We wish to identify which of 13 crystals that contain germanium comes within 10.0 cm⁻¹ of a maximum zone-centre phonon frequency without LO shift of 439.6 cm⁻¹. Each candidate is calculated separately in UPET 0.3.1 with PET-MAD-S 1.6.

The table below lists the mean nearest-neighbour distance of each candidate, as known from earlier calculations.

| candidate | structure | mean nearest-neighbour distance (Å) |
|---|---|---|
| GePb6C5 | R3 | 2.35 |
| Si3Ge4Pb | Pm | 2.45 |
| Si3Ge | R3m | 2.37 |
| GeSnSeS | P4/mmm | 2.86 |
| Hf2Si3Ge5 | I-4m2 | 2.47 |
| MgGeSe2 | P3m1 | 2.64 |
| Hf5GeN8 | R-3m | 2.08 |
| Si3Ge4Sn3 | R3m | 2.50 |
| SiGe | Fmmm | 2.39 |
| HfSiGe2 | R3m | 2.46 |
| ZrHfGe2S8 | P422 | 2.34 |
| GePbP2 | I-42d | 2.48 |
| Ge3Se2S | P-3m1 | 2.77 |

Within crystals that contain germanium, earlier results show that the maximum zone-centre phonon frequency without LO shift is mostly lower when the mean nearest-neighbour distance is larger. This observation guides the choice that follows.

To begin with, we calculate GePb6C5 and find a maximum zone-centre phonon frequency without LO shift of 479.4 cm⁻¹. The result lies above the target. We therefore turn to SiGe, which has a larger mean nearest-neighbour distance of 2.39 Å, and obtain 493.0 cm⁻¹. This is a step in the wrong direction, although the rule of thumb suggested otherwise. The mean nearest-neighbour distance is clearly not all that counts, as the case of SiGe shows. We are above the target, so we look for a larger mean nearest-neighbour distance. The choice falls on HfSiGe2, with 2.46 Å, which gives 345.0 cm⁻¹. A linear estimate from the last two results suggests a mean nearest-neighbour distance of roughly 2.42 Å. Among those left, Si3Ge4Pb is the nearest, at 2.45 Å. Its result is 440.9 cm⁻¹. With this result we have found the crystal we were looking for, and no further candidates need to be examined.